### Search over pressure for the wanted lattice parameter c of Cd4CuAs3 (P-6m2)

The question for Cd4CuAs3 (P-6m2) is at which pressure its lattice parameter c reaches 8.922 Å, within 0.030 Å. We are answering it with PBEsol calculations in VASP. The available settings are 0, 1.5, 3 and 6 GPa, and nothing in between can be run.

We started at 1.5 GPa and got 8.724 Å. So far the result is too low. Since pressure usually shortens the lattice parameters, we moved to 0 GPa next, and that gave 8.906 Å. We are now within the tolerance of the target, so no further runs are needed. In total the search took two runs.